### Searching crystals that contain lithium for a chosen density

We look for a crystal among 11 crystals that contain lithium with a density of 1.9 g/cm³. A deviation of up to 0.2 g/cm³ is accepted. Each candidate is calculated separately with UPET 0.3.1 at the PET-MAD-S 1.6 level.

For all candidates, the mean atomic mass is known in advance:

| candidate | structure | mean atomic mass (u) |
|---|---|---|
| LiZnPTe4 | I-4 | 87.67 |
| LiAg5Pb2 | Pm | 120.09 |
| Li6AsP | P-6m2 | 18.44 |
| LiScN2F2 | P2_1/c | 19.65 |
| Li2HCl | R-3m | 12.58 |
| Li4ScNbN4 | P2/m | 22.16 |
| LiAg3Br4 | C2/m | 81.27 |
| LiGe2N3 | Cmc2_1 | 32.37 |
| Li2S3 | Cmc2_1 | 22.01 |
| Li2In3Sn2Pb | Pmmm | 100.37 |
| KLi2InF6 | Fm-3m | 28.18 |

Among crystals that contain lithium, a higher mean atomic mass mostly goes with a higher density. This comes from earlier results. It helps us pick the next candidate. For KLi2InF6, the first candidate, we get 2.6 g/cm³. Above target. The next choice is Li6AsP, with a lower mean atomic mass of 18.44 u. Its result is 2.0 g/cm³. This crystal meets the target of 1.9 g/cm³ within the tolerance. We stop here, after two runs.